# Biaxial strain in its plane needed for a chosen ionisation energy in BiSBr (single layer)

Which biaxial strain in its plane brings the ionisation energy of BiSBr (single layer) to 6.955 eV within 0.006 eV? Runs with PBE in CP2K answer this. Calculations exist for -1.5, -0.75, 0, +0.75 and +1.5 % and for no other settings.

At 0 %, the first run gives 6.929 eV.

That is too low. We need a second point to see the trend and choose +0.75 %. The result is 6.956 eV.

This lies within the tolerance of the target. The search took two runs.

For exactly 6.955 eV, interpolation gives about +0.722 %.